Setting the volume per atom of Al3Cu3Ru4 (C2/m) by adjustment of biaxial strain in the (001) plane

At which biaxial strain in the (001) plane does the volume per atom of Al3Cu3Ru4 (C2/m) come to 13.038 Å³, within 0.020 Å³? Calculations with PET-OMAD-S, performed in UPET, are used to answer this. Only the following settings can be evaluated: -1.5, 0, +1.5 and +3 %.

At 0 %, the initial run gives 12.778 Å³. The value so far is too low. Since stretching a crystal usually gives it more volume, the next run uses +3 %, which gives 13.029 Å³. The result is close enough to the target, and the search stops after two runs.